Question: what pressure gives GaIn4As5 (R3m) a volume per atom of 25.5 Å³, within 0.1 Å³? Runs at several settings with PBEsol in VASP 6.6.1 answer it. The calculations are limited to 0, 1, 2 and 4 GPa, and no other settings are possible.

At 0 GPa the result is 27.1 Å³. Current value: too high. Because pressure lowers the volume per atom, the search moves toward 1 GPa. Result: 26.7 Å³. Drawing a straight line through the last two points puts the target near 4.0 GPa. We run at 4 GPa, the closest setting, and get 25.5 Å³. This is within the tolerance, so the search stops here.

The runs made so far are gathered in the following table, in order.

```
pressure (GPa)  volume per atom (Å³)
0                               27.1
1                               26.7
4                               25.5
```